Finding a wanted formation energy among crystals of space group Imm2

Among 11 crystals of space group Imm2, one is sought whose formation energy equals −0.42 eV/atom within 0.07 eV/atom. Each candidate is calculated in turn with PBE in CP2K. For each candidate, the volume per atom has already been calculated. These values are given in the table that follows.

| candidate | volume per atom (Å³) |
|---|---|
| Si4SnPbC4 | 14.2 |
| TaNbAsP | 16.9 |
| YScInN3 | 13.2 |
| Si2N2O | 12.2 |
| Ge3Sn3N8 | 12.3 |
| Ca2MgCdPd | 26.0 |
| HfAl2PbO6 | 10.9 |
| Ti2WMoCN | 12.7 |
| YScGaN3 | 12.2 |
| AlIn2SbAs2 | 29.9 |
| Nb2AsP | 16.9 |

Among crystals of space group Imm2, a larger volume per atom has mostly gone with a higher formation energy in earlier results, and the search makes use of this. The first candidate is YScGaN3, whose formation energy comes out as −1.16 eV/atom. The value falls short of the target. The next choice is TaNbAsP, which has a larger volume per atom of 16.9 Å³, and the calculation gives −0.80 eV/atom. Because the last result is too low, the search moves to a crystal with a larger volume per atom, namely Ca2MgCdPd (26.0 Å³). The result is −0.44 eV/atom. Since this result is within the tolerance of the target value, the search among the candidates is complete.